We look for the biaxial strain in the (0001) plane at which the density of Ti2ZnCdO6 (R3) reaches 5.62 g/cm³, within 0.01 g/cm³, using PBEsol in GPAW 26.7.0. Any run has to use one of -1, -0.5, 0, +0.5 and +1 %.

First, at -0.5 %: 5.64 g/cm³.

Next comes 0 %, chosen because stretching a crystal usually lowers its density and the value so far is too high. This run gives 5.61 g/cm³.

Since this falls within the tolerance, no further run is needed.